**Adjustment of pressure for a prescribed volume per atom of NaZnSb (P4/nmm)**

Sought: the pressure that gives NaZnSb (P4/nmm) a volume per atom of 22.565 Å³, within 0.090 Å³. All runs were made with optB86b-vdW in VASP 6.6.1. No settings other than 0, 1, 2 and 3 GPa were considered in the calculations.

The value obtained in the first run, at 0 GPa, is 24.308 Å³. The next run used 1 GPa, which gave 23.623 Å³. This setting was chosen on the side indicated by physics, since pressure lowers the volume per atom and the preceding value was too high.

A straight line through the last two runs reaches the target at about 2.5 GPa. The nearest available setting is 3 GPa, which gives 22.508 Å³. The target 22.565 Å³ is thereby reached within the tolerance, and no further runs were made.